Screening crystals that contain iridium for a given density

A density of 11.39 g/cm³, within 0.40 g/cm³, is sought among 10 crystals that contain iridium. Candidates are calculated one after another with PBE in the unnamed code. The mean atomic mass is already available for each candidate. It is shown in the table.

| candidate | structure | mean atomic mass (u) |
|---|---|---|
| CsLiIr | P4/nmm | 110.7 |
| PdIr3B | P4/mmm | 138.8 |
| IrP | rock salt | 111.6 |
| Be2Ir | P4/mmm | 70.1 |
| Ga3IrRu | P6/mmm | 100.5 |
| Ni2Ir | antifluorite | 103.2 |
| Ir4Ru | I4/m | 174.0 |
| PtIr2 | fluorite | 193.2 |
| Ir2Ru | P-6m2 | 161.8 |
| KIr3 | Im-3m | 153.9 |

Among crystals that contain iridium, a higher mean atomic mass mostly goes with a higher density, according to earlier results. The search made use of this.

The search starts with Be2Ir. The result is 9.24 g/cm³.

The value is too low. The search moves to a higher mean atomic mass. Ga3IrRu, with 100.5 u, gives 7.58 g/cm³.

The result for Ga3IrRu moved away from the target. This goes against the rule of thumb. The mean atomic mass is not all that counts. The search continues. We need a higher mean atomic mass and take PdIr3B, with 138.8 u. It returns 17.07 g/cm³.

A straight line through the two latest results points to a mean atomic mass near 115.9 u. IrP has a mean atomic mass of 111.6 u, the closest among those left. The result is 12.38 g/cm³.

A linear estimate from the last two results gives a mean atomic mass of about 105.9 u. The closest remaining crystal is Ni2Ir, at 103.2 u. Its result is 11.50 g/cm³.

This crystal is therefore the one sought.